The aim is to find the biaxial strain in the (001) plane at which the volume per atom of Zn5Pt3 (Pmm2) equals 14.633 Å³, within a tolerance of 0.020 Å³. The calculations use MACE-MPA-0 in MACE 0.3.16. The set of settings at which calculations were possible is limited to -0.75, 0, +0.75 and +1.5 %.

A first run is made at +0.75 %, giving 14.845 Å³. At this stage the result is too high. It is known that stretching a crystal usually gives it more volume, and the search therefore moves to 0 %. This setting gives 14.738 Å³.

A linear estimate from the last two runs places the target near -0.74 %. The closest setting that can be used is -0.75 %, and there the value is 14.635 Å³. The result is therefore within the tolerance, and the search concludes.